### Biaxial strain in the (111) plane needed for a given electronic permittivity in TiCoSb (half-Heusler)

The aim is to find the biaxial strain in the (111) plane at which TiCoSb (half-Heusler) has an electronic permittivity of 19.695, within 0.010. Method: PBEsol in VASP. Runs are possible only at the following settings: -3, -2, -1 and 0 %.

A run at 0 % yields 19.838.

Starting at the extreme setting left a value that is too high. Every remaining setting lies on one side. The next run uses -2 % and gives 19.613.

By a straight line through the last two points, the target lies at about -1.3 %. -1 % is the nearest setting and gives 19.700.

Close enough to the target. Search finished after three runs.

All runs described above are collected here in the order of execution.

```
strain (%)  electronic relative permittivity
0                                     19.838
-2                                    19.613
-1                                    19.700
```